# Search over biaxial strain in the (001) plane for a set mean nearest-neighbour distance in LiScTeS (Pmm2)

revTPSS calculations in VASP are used to find the biaxial strain in the (001) plane that gives LiScTeS (Pmm2) a mean nearest-neighbour distance of 2.4913 Å. A result within 0.0020 Å counts as a match. Only -3, -2, -1 and 0 % can be used as settings.

The first run, at 0 %, gives 2.5188 Å.

A value that is too high calls for a change of setting. It is known that stretching a crystal usually moves its atoms apart. This points to −2 %. With −2 %, the value is 2.4910 Å.

This lies close enough to the target of 2.4913 Å. The search stops after two runs.

Interpolating between runs gives about −1.98 % for exactly 2.4913 Å.